Here we search for the strain along [110] under uniaxial stress that brings the uniaxial stress of BaSrTi2O6 (P4mm) to 2.27 GPa, to within 0.40 GPa. Each trial is a calculation with PBEsol in GPAW. Only -1.6, -0.8, +0.8 and +1.6 % are available as settings for the runs, and any answer must be chosen from among them.

Our first calculation, at -1.6 %, yields -4.69 GPa. With a value that is too low, we can use what physics tells us to pick the next setting. In this case more stretching needs more tensile stress, which points toward +0.8 %, and that setting gives 2.11 GPa. The result lies within the tolerance, which means the search is finished. Reaching 2.27 GPa took two runs.